For Ti3MoN2 (Imm2), we look for the strain along [001] under uniaxial stress that gives a volume per atom of 12.232 Å³ (within 0.020 Å³). Calculations with PBEsol in CP2K 2026.2 will tell us. Runs are possible at -1.5, 0, +1.5 and +3 %, and at no other setting.

We start at -1.5 %. The result is 12.132 Å³.

Physics tells us that stretching a crystal usually gives it more volume. The value is too low, so we step to 0 %. The result is 12.231 Å³.

This is within the tolerance, and the search ends. In total we made two runs.